# Which of the crystals that contain strontium meets a set maximum atomic spin moment

The aim was to find which of 10 crystals that contain strontium had a maximum atomic spin moment of 0.51 μB, within 0.08 μB. The maximum atomic spin moment was calculated for one candidate at a time with LDA in Quantum ESPRESSO. For reference, the candidates' densities of states near the Fermi level from earlier calculations were as follows.

\begin{tabular}{lr}
\hline
candidate & DOS within 0.2 eV of the Fermi level (states/eV per atom) \\
\hline
BaSrRu2O6 (Imm2) & 0.8 \\
Sr2RuSnO6 (I4/m) & 0.5 \\
Sr2MnMoO6 (P4/mmm) & 0.3 \\
Sr2RuPbO6 (I4/m) & 0.3 \\
SrFeO2 (P4/mmm) & 0.4 \\
Sr2HfFeO6 (Fm-3m) & 0.3 \\
SrFeSO2 (P4/mmm) & 0.3 \\
SrFeO3 (cubic perovskite) & 0.2 \\
Sr2FeCoO6 (Fm-3m) & 0.4 \\
SrCo2P2 (I4/mmm) & 0.8 \\
\hline
\end{tabular}

Earlier data on crystals that contain strontium linked a higher density of states near the Fermi level with a smaller maximum atomic spin moment in most cases. This relation, limited to crystals that contain strontium, directed the search. For SrFeSO2, the first candidate, the result was 2.57 μB. Since the value exceeded the target, BaSrRu2O6 was chosen for its higher density of states near the Fermi level of 0.8 states/eV per atom. Its result was 0.51 μB. The match was found here, after two runs.